Finding the biaxial strain in the (11-20) plane that gives YAlO3 (P6_3/mmc) a target mean nearest-neighbour distance

For YAlO3 (P6_3/mmc), the biaxial strain in the (11-20) plane is varied until the mean nearest-neighbour distance comes to 1.9733 Å within 0.0020 Å. Runs use UPET 0.3.1 with PET-OMat-S. Only the settings 0, +1.5, +3 and +4.5 % are available for runs.

Run 1 at 0 %: 1.9458 Å. The value is too low, and stretching a crystal usually moves its atoms apart. The next setting is therefore +1.5 %, with a result of 1.9553 Å.

Drawing a straight line through the last two runs puts the target at about +4.3 %. The run at +4.5 %, nearest to it, gives 1.9777 Å. Next run at +3 %, between +1.5 % and +4.5 %, which bracket the target. It gives 1.9661 Å. The search ends without a match: the results for +3 % and +4.5 %, adjacent settings, lie on either side of 1.9733 Å, yet both miss the tolerance. +4.5 % comes closest, giving 1.9777 Å. Interpolating linearly between them gives about +3.9 %.